**Search over biaxial strain in the (001) plane for a given density of ScVSi2 (Pmn2_1)**

At which biaxial strain in the (001) plane does the density of ScVSi2 (Pmn2_1) come to 4.035 g/cm³, within 0.010 g/cm³? Calculations with PET-MAD-S 1.6 in UPET are used to answer this. Results can be obtained for -2, -1, 0, +1 and +2 %, and for no setting in between or beyond.

The first run, at 0 %, gives 4.144 g/cm³.
The next run uses +2 % and gives 4.028 g/cm³. It was chosen because the value so far is too high and stretching a crystal usually lowers its density.
This meets the target within the tolerance. The search ends after two runs.
The exact target of 4.035 g/cm³ lies at about +1.88 % when interpolated between the runs.